Picking from crystals that contain ruthenium by Fermi velocity

Target Fermi velocity: 2.317 ×10⁵ m/s, within 0.100 ×10⁵ m/s. Candidates: 12 crystals that contain ruthenium. Calculated one by one, PBEsol, ABINIT. Note on geometry. Relaxed earlier with PBE, a different method.

Mean atomic mass is already known for every candidate. Listed below.

```
candidate   structure  mean atomic mass (u)
RuW            P4/mmm                142.45
TiTaRu2       Heusler                107.74
NiRuBi2         P-3m1                144.43
TaRu3      Cu3Au type                121.04
TaCoIrRu         Pmmm                133.29
Ru3Si           Fm-3m                 82.82
TiNbRu2       Heusler                 85.73
RuMo            P-3m1                 98.51
RuMo        CsCl type                 98.51
TaRu           P4/mmm                141.01
ZnNiRuSn         P4mm                 85.96
YHfRu2         P4/mmm                117.38
```

For crystals that contain ruthenium, a higher mean atomic mass mostly goes with a higher Fermi velocity. That is from earlier results. We use it to pick the next candidate.

Began with RuMo (CsCl type), which gives 3.170 ×10⁵ m/s. The value is too high. With a lower mean atomic mass of 82.82 u, Ru3Si is next and gives 2.318 ×10⁵ m/s. This crystal is the one we wanted. Search done after two runs.